## NbWCN (Pm): adjusting biaxial strain in the (001) plane to reach a set density

The question was at which biaxial strain in the (001) plane the density of NbWCN (Pm) reaches 9.835 g/cm³, within 0.005 g/cm³. We answered it with PET-MAD-S 1.6 calculations in UPET. Calculations could be set up at -1.5, -1, -0.5 and 0 % and at no other settings.

At 0 %, the first calculation gave 9.768 g/cm³. Because stretching a crystal usually lowers its density and the last result was too low, the next setting followed directly: -1 %. Its run gave 9.836 g/cm³. With that, the target was met and the search was closed. Between the runs, interpolation placed exactly 9.835 g/cm³ at about -0.985 %.